## Dependence of the lattice parameter c of SnO2 (rutile) on share of Sn replaced by Si

The aim is the share of Sn replaced by Si giving SnO2 (rutile) a lattice parameter c of 3.1395 Å, within 0.0300 Å, found by PBEsol calculations in VASP 6.6.1. The computed data cover only the settings 0, 25, 50, 75 and 100 %.

The first run, at 100 %, gives 2.6834 Å. Since the result at the extreme setting was already too low, the search continues on the one remaining side with 75 %, which gives 2.8305 Å.

A linear estimate places the target at about 22 %. The run at the nearest setting, 25 %, yields 3.0840 Å. Going further in the same direction, the run at 0 % gives 3.2165 Å. Neither 0 % nor 25 %, adjacent among the available settings, gives a result within the tolerance of the target value, although the target of 3.1395 Å lies between them. The best available is 25 %, at 3.0840 Å. The straight line joining the two results meets the target at about 15 %.